Calculations with GLLB-SC in GPAW are used to determine the strain along [1-100] under uniaxial stress at which the minimum direct gap of B (R-3m) equals 2.045 eV, within 0.030 eV. Structural relaxation preceded these calculations and was carried out with PBEsol. Runs can be performed at -3, -1.5, 0, +1.5 and +3 %, and at no other setting.

At 0 %, the first run yields 2.273 eV. The value is too high. One run does not indicate the direction, so a second run follows at +3 %, giving 2.567 eV. From a straight line through the two latest runs, the target lies at about -2.3 %. The nearest setting available is -3 %. It gives 2.046 eV. This meets the target within the tolerance. In total, three runs were needed.